For VNi2 (Immm), I want the biaxial strain in the (010) plane that puts the in-plane stress at -1.9 GPa, within 0.4 GPa. The runs use PET-OMAD-S in UPET 0.3.1. The available settings are -1.5, -0.75, +0.75 and +1.5 %, and I have no runs between them.

The first run, at +0.75 %, gives 1.8 GPa.

The value so far is too high. Since more stretching needs more tensile stress, I moved to -1.5 %, which gave -4.0 GPa.

Drawing a straight line through the last two results, I expect the target at about -0.69 %. At -0.75 %, the nearest setting, I get -1.9 GPa.

That is close enough to the target of -1.9 GPa, and the search ends here.